For HfAl2PbO6 (I-42m), the pressure is varied until the density reaches 9.013 g/cm³ within 0.040 g/cm³. All runs use PBEsol in GPAW. Only the settings 0, 5, 10 and 20 GPa are supported for runs.

At 5 GPa, the first run yields 8.818 g/cm³.

It is known that pressure raises the density. As the value so far is too low, 10 GPa is the appropriate next setting. It yields 9.012 g/cm³.

This value is close enough to the target, and the search stops here.